**Setting the volume per atom of ZrN (rock salt): a search over share of Zr replaced by Hf**

Target: a volume per atom of 12.02 Å³ for ZrN (rock salt), within 0.02 Å³. Variable: share of Zr replaced by Hf. Method: PBE in Quantum ESPRESSO 7.5. Runs are available only at 0, 25, 50, 75 and 100 %.

Run 1 at 75 % yields 11.81 Å³. Since the value is too low and a single run gives no direction, the next run is at 100 %. Result: 11.71 Å³. The last two runs, joined by a straight line, put the target near 23 %. The run at 25 %, the closest setting available, gives 12.02 Å³. The target is 12.02 Å³, and this result is within tolerance. The search ends after three runs.